The task is to identify which of 10 films that contain oxygen reaches an electron affinity of 4.319 eV within 0.100 eV. Calculations with WC in GPAW treat one candidate at a time. Structural relaxation preceded these calculations and was performed with r2SCAN.

For each candidate, the band gap is known from earlier calculations and is given below.

```
candidate       crystal structure    film  band gap (eV)
SiGeO4(010)                  Cmmm   6.1 Å          2.632
CsReO4(001)              I4_1/amd  14.7 Å          4.163
MgGeO3(001)                  Pnma   9.9 Å          1.973
TiO2(001)                    Pnma   9.0 Å          2.448
Al4CO4(010)                Cmc2_1   8.6 Å          0.577
Sr2TiSnO6(100)               I4/m  11.2 Å          2.666
Al2SiGeO7(010)                 Cm  11.8 Å          2.982
CaWO4(101)                 I4_1/a   4.7 Å          4.797
ZrTiO4(001)                  P2_1  15.3 Å          2.526
Li5AlO4(010)                 Pmmn   9.6 Å          3.267
```

For films that contain oxygen, earlier results indicate that the band gap and the electron affinity mostly move in opposite directions: a larger band gap tends to accompany a smaller value of electron affinity. The choice of candidates follows this. First, ZrTiO4(001) is calculated, giving an electron affinity of 1.421 eV. Too low a value calls for a smaller band gap, so Al4CO4(010) (0.577 eV) follows. It gives 4.945 eV. To bring the value down, the next candidate is MgGeO3(001), with a larger band gap of 1.973 eV. Its result is 4.818 eV. This result is too high, so the next candidate has a larger band gap: TiO2(001), with 2.448 eV. It gives 4.123 eV. After four runs, the search is closed without a result. The rule used to guide it, combined with the values found, requires a band gap between 1.973 eV and 2.448 eV, and none of the candidates not yet tried lies in that range. Of the crystals computed, TiO2(001) came closest, with 4.123 eV.